Which of 11 crystals that contain aluminium has a density of 4.453 g/cm³, within 0.080 g/cm³? Candidates are calculated one after another with PBE+D3(BJ) in CP2K.

Known values of mean atomic mass for all candidates are listed below.

```
candidate         mean atomic mass (u)
Al2GaAsP2 (P3m1)                 43.43
Al2AsP (Pmn2_1)                  39.96
AlGa2In2P5 (R3m)                 55.09
AlB3As4 (P-6m2)                  44.89
MgAl2 (Cmcm)                     26.09
AlGaCO (Pm)                      31.18
Al3In5As4P4 (Cm)                 67.41
GaAlN2 (P3m1)                    31.18
AlGa3P4 (Pmm2)                   45.01
Al3Ag2 (P-3m1)                   59.34
SrAl2B2O7 (R32)                  22.93
```

In earlier results for crystals that contain aluminium, crystals whose mean atomic mass is higher mostly had a higher density. The search follows this rule within the family.

Starting with AlGa3P4 gives 3.682 g/cm³.

Since the result falls short of the target, AlGa2In2P5 follows, its mean atomic mass being higher at 55.09 u. The result is 4.073 g/cm³.

On a straight line through the previous two results, the target falls at a mean atomic mass of about 64.89 u. Next is Al3In5As4P4 (67.41 u), giving 4.493 g/cm³.

This is the crystal the search was looking for, found after three runs.